We look for a minimum direct gap of 5.897 eV, within 0.200 eV, among 11 crystals of two elements. The minimum direct gap is calculated with WC in ABINIT, one candidate at a time. The crystal structures were relaxed beforehand with a different method, PBEsol. We do not need to calculate the mean atomic mass. It is known for all candidates:

```
candidate,mean atomic mass (u)
CO2 (P3_221),14.67
GeO2 (rutile),34.88
BaTe (rock salt),132.47
SiO2 (P3_221),20.03
Ta2O5 (Pmm2),63.13
GeO2 (P3_221),34.88
In2O3 (R-3c),55.53
SnO2 (P3_221),50.24
SiO2 (fluorite),20.03
Ga2O3 (R-3c),37.49
SiO2 (I-42d),20.03
```

We can lean on earlier results for crystals of two elements. In those, crystals with a higher mean atomic mass mostly had a smaller minimum direct gap. The choice follows this trend.

First up is CO2, with a minimum direct gap of 6.347 eV.

This is too high, so we go to a crystal with a higher mean atomic mass. That is SiO2 (P3_221), with 20.03 u. Its result is 6.031 eV.

So the search ends here, after two runs. This is the crystal we wanted.